# A search over pressure for the wanted lattice parameter a of HfB2 (P6/mmm)

Which pressure brings the lattice parameter a of HfB2 (P6/mmm) to 3.098 Å? We accept anything within 0.003 Å. To find out, we run PBEsol in VASP. The catch is that runs exist for 0, 4, 8, 12 and 16 GPa and for nothing in between.

The search begins at 0 GPa, which gives 3.127 Å. The value came out too high. What we know is that pressure usually shortens the lattice parameters. So 4 GPa is the sensible next step. It gives 3.113 Å. A linear estimate from the last two points puts the target near 8.3 GPa. We run at 8 GPa, the closest available setting. That gives 3.099 Å. That result falls inside the tolerance. The search ends here, with three runs in total.